What pressure puts the band gap of LiF (rock salt) at 10.852 eV? Within 0.060 eV is good enough. We try settings one by one with rSCAN in VASP 6.6.1. The choices are 0, 2.5, 5, 7.5 and 10 GPa. Those are the only settings we can run.

At 0 GPa, the result is 10.671 eV. That's our starting point.

The first run used the extreme setting. Its value came out too low. That leaves one direction. We try 2.5 GPa and get 10.965 eV. So the search ends without a match. The target is 10.852 eV. It sits between 0 GPa and 2.5 GPa. There is no setting between those two. The best we have is 2.5 GPa, which gives 10.965 eV. A linear estimate puts the target at about 1.5 GPa.